Calculations with PBEsol in Quantum ESPRESSO 7.5 are used to find the biaxial strain in the (001) plane at which Co4Ru2WMo (Amm2) attains a volume per atom of 12.51 Å³, to within 0.02 Å³. Calculations are available only at the settings 0, +1, +2 and +3 %.

At 0 %, the initial run gives 12.01 Å³.
The value obtained so far is too low. Since stretching a crystal usually gives it more volume, the next run uses +1 %, which gives 12.17 Å³.
The last two runs, joined by a straight line, point to roughly +3.1 %. At +3 %, the closest setting that can be used, the result is 12.50 Å³.
This satisfies the tolerance, which concludes the search.